The lattice thermal conductivity at 300 K is to be 7.05 W/(m K), within 0.90 W/(m K), for one of 9 crystals that contain beryllium. Candidates are calculated singly with PET-OMat-S, using UPET.

Earlier calculations give the transverse speed of sound of each candidate, listed below.

```
candidate      structure  transverse speed of sound (km/s)
ZnBeS2            P6_3mc                              3.67
BeSe         zinc blende                              3.56
LiBePS4              I-4                              3.11
Zn2BeSeS2           P3m1                              2.93
BeCd5Te4Se2         P3m1                              1.67
BeHg2S3             Imm2                              1.94
ZnBeS2             P-4m2                              3.69
BeCd2Te2Se         I-4m2                              1.91
LiBeP             P4/nmm                              4.78
```

We are guided by earlier results for crystals that contain beryllium: where the transverse speed of sound is higher, the lattice thermal conductivity at 300 K is mostly higher as well.

Starting with LiBeP, the calculated lattice thermal conductivity at 300 K is 8.37 W/(m K). The value is too high. Moving to a lower transverse speed of sound, ZnBeS2 (P6_3mc) (3.67 km/s) gives 22.69 W/(m K). Contrary to the rule of thumb, ZnBeS2 (P6_3mc) took the result further from the target. The transverse speed of sound alone does not decide the matter, and we go on. Since the value exceeds the target, we choose a lower transverse speed of sound: LiBePS4 (3.11 km/s), which gives 7.13 W/(m K). The result agrees with the target of 7.05 W/(m K) within the tolerance, so this is the crystal sought.